Using share of Mn replaced by Fe to adjust the net spin moment per atom of Mn3Co2Ni7 (P2/m)

Calculations with r2SCAN in the unnamed plane-wave code are used to answer one question: at which share of Mn replaced by Fe does Mn3Co2Ni7 (P2/m) reach a net spin moment per atom of 1.49 μB, within 0.02 μB? The choice is restricted. Runs are possible at 0, 33.3, 66.7 and 100 %, and not at values in between.

We start at 0 %. The result is 1.62 μB. The first setting tried was the outermost one available. The value it produced was too high. Only one direction is left open. The next run uses 33.3 % and returns 1.54 μB. From the last two points, a straight line predicts the target at roughly 54 %. At 66.7 %, the nearest available setting, we get 1.46 μB. The settings 33.3 % and 66.7 % are neighbours, and the target of 1.49 μB lies between their results. Neither result is within the tolerance, though. The closest is 66.7 %, with 1.46 μB. A straight line between the two results reaches the target at about 54 %.